## Finding the thickness of a film with (001) faces that gives Cu (fcc) the wanted work function

The aim here is to find the thickness of a film with (001) faces at which Cu (fcc) has a work function of 4.650 eV, within 0.010 eV. The calculations use PBE in Quantum ESPRESSO. For the structures, we relied on a prior relaxation with PBEsol. Keep in mind that results exist only at 3.6, 5.3, 7.1 and 8.9 Å.

At 8.9 Å, the first result is 4.523 eV. At the end of the range, the first run gave a value that is too low. That leaves settings on one side only. Next is 7.1 Å, which gives 4.525 eV.

That moved toward the target but fell short, so we continue to 5.3 Å and get 4.647 eV. This is close enough to the target of 4.650 eV, and the search ends after three runs.